Which of 8 crystals that contain cadmium has a transverse speed of sound of 1.562 km/s, within 0.050 km/s? Candidates are calculated one by one, using MACE-MPA-0 in MACE.

The following table gives the known mean atomic mass for every candidate.

| candidate | mean atomic mass (u) |
|---|---|
| Zn2Cd2Te2SeS (Pmm2) | 90.2 |
| La2CdS4 (spinel) | 74.1 |
| Lu2CdS4 (spinel) | 84.4 |
| MgCdS2O8 (Amm2) | 27.4 |
| MgCdCu2O4 (Pm) | 41.0 |
| Mg4CdTe4Se (R-3m) | 79.9 |
| CdHgTeSe (I-4m2) | 129.9 |
| Cd2MoSiO6 (Fm-3m) | 44.5 |

The selection draws on earlier results for crystals that contain cadmium, in which a higher mean atomic mass has mostly been accompanied by a lower transverse speed of sound.

The first calculation, for MgCdS2O8, yields 2.839 km/s.

Since the value is too high, the search moves to a higher mean atomic mass and takes CdHgTeSe (129.9 u), which yields 1.437 km/s.

The value falls short of the target. We therefore moved to Zn2Cd2Te2SeS, whose mean atomic mass is lower at 90.2 u, and obtained 1.815 km/s.

Outcome: no match found. The guiding rule, taken together with the results so far, places the mean atomic mass of the required crystal between 90.2 u and 129.9 u. No untried candidate lies in that interval. Closest result recorded: CdHgTeSe, with 1.437 km/s.